The task: find the pressure at which AlGaIn2S6 (P-6m2) has a band gap of 0.36 eV, to within 0.01 eV. Each run is an rVV10 calculation in Quantum ESPRESSO 7.5. The structures themselves were relaxed with PBEsol, not with the method used for the values. The choice is limited to 0, 0.5, 1 and 2 GPa, the only settings at which runs can be made.

Start with 2 GPa: the result is 0.46 eV. The first result, taken at an end of the range, was too high. That leaves settings on one side only, so we go on with 0.5 GPa, which yields 0.36 eV. That is close enough to 0.36 eV, so we stop.